Tuning the lattice parameter c of Gd2MnAlO6 (R-3) by pressure

The target is a lattice parameter c of 12.95 Å for Gd2MnAlO6 (R-3), with a tolerance of 0.02 Å. The setting varied is the pressure. Each run uses PET-OMat-S in UPET. Only the settings 0, 4, 8 and 16 GPa were available for the runs.

The first run, at 0 GPa, gives 12.99 Å. The result so far is too high. It is known that pressure usually shortens the lattice parameters. The next run therefore uses 8 GPa. It gives 12.77 Å. Since the target falls between the values at 0 GPa and 8 GPa, we run at 4 GPa. This gives 12.88 Å. Neither 0 GPa nor 4 GPa gives a result within the tolerance. Their results lie on opposite sides of the target of 12.95 Å. The closest value is 12.99 Å, from 0 GPa. Linear interpolation between them gives approximately 1.5 GPa.